The target was a minimum direct gap of 1.948 eV for ScInN2 (R-3m), with a tolerance of 0.020 eV, and the setting to find was the biaxial strain in the (0001) plane. All runs used WC in FLEUR. The structures were not relaxed in these runs, as that had already been done with PBE. The set of settings open to calculation was -2, -1, 0, +1 and +2 %, and nothing else.

My first run was at -1 %. It gave 2.316 eV.

Too high, and one point was not enough to know the direction. A second run at 0 % gave 2.260 eV.

Right direction, not far enough. The next run, further along at +1 %, gave 2.102 eV.

A linear estimate from the previous two points gave about +2.0 %. I ran the nearest available setting, +2 %, which gave 1.936 eV.

That matched the target of 1.948 eV within the tolerance, so I stopped.